## Searching crystals of space group Fm-3m for a target mean nearest-neighbour distance

Which of 13 crystals of space group Fm-3m has a mean nearest-neighbour distance of 2.7986 Å, within 0.0500 Å? The mean nearest-neighbour distance is calculated with r2SCAN in GPAW 26.7.0 for one candidate at a time. The table below lists the mean atomic mass, already known, for each candidate.

| candidate | mean atomic mass (u) |
|---|---|
| TiSnPb2O6 | 67.7 |
| Ba2MgWS6 | 67.5 |
| Ag3Pb | 132.7 |
| In3Bi | 138.4 |
| BiF3 | 66.5 |
| K2InAgF6 | 41.5 |
| Tl3BiCl6 | 103.5 |
| Ba2CaMoO6 | 50.7 |
| Rb2PdCl6 | 54.5 |
| Ba2MgWSe6 | 95.7 |
| Ba2SnPbO6 | 69.7 |
| Cs3Bi | 151.9 |
| Ba2MgWO6 | 57.9 |

For crystals of space group Fm-3m, earlier results indicate that the mean nearest-neighbour distance is mostly larger where the mean atomic mass is higher. The search uses this as a guide.

To begin with, TiSnPb2O6 is calculated and yields 2.1440 Å. Too low a result calls for a higher mean atomic mass, and Ba2MgWSe6, with 95.7 u, gives 2.7383 Å. Taking a straight line through the last two results, a mean atomic mass of about 98.5 u should meet the target. This makes Tl3BiCl6, at 103.5 u, the next choice, and it gives 2.9737 Å. The search ends here without a suitable crystal. Its guiding rule, applied to the results obtained so far, points to a mean atomic mass between 95.7 u and 103.5 u, yet no remaining candidate lies in this interval. Closest was Ba2MgWSe6, with 2.7383 Å.